At which pressure does the band gap of TiSiO4 (P-3m1) come to 3.756 eV, within 0.005 eV? Calculations with r2SCAN in VASP 6.6.1 answer this. No values are stored for settings other than 0, 2, 4, 6 and 8 GPa.

Starting at 0 GPa gives a value of 3.726 eV. A first run at the edge of the range gave a value that was too low. Because settings remain on one side only, 4 GPa is tried next. It gives 3.787 eV. A linear estimate from the previous two runs gives about 2.0 GPa. Next comes 2 GPa, the nearest available setting, with 3.759 eV. This is within the tolerance, so the search ends here.